Finding the pressure at which Sn2Se6C (C222) reaches a target lattice parameter c

The question is which pressure gives Sn2Se6C (C222) a lattice parameter c of 7.0912 Å, with a tolerance of 0.0020 Å. PBEsol calculations in VASP settle it. The choice is limited to 0, 1.5, 3, 4.5 and 6 GPa, since calculations are possible at these settings and at no others.

First, 0 GPa: the run gives 7.2196 Å. It is known that pressure usually shortens the lattice parameters. Because the current value is too high, the next run used 3 GPa and obtained 7.1300 Å. A linear estimate puts the target at roughly 4.3 GPa, so the next run is at 4.5 GPa, the closest setting. It gives 7.0986 Å. Right direction, too small a step. The next run, at 6 GPa, gives 7.0924 Å. That result is within the tolerance, and the search stops after four runs.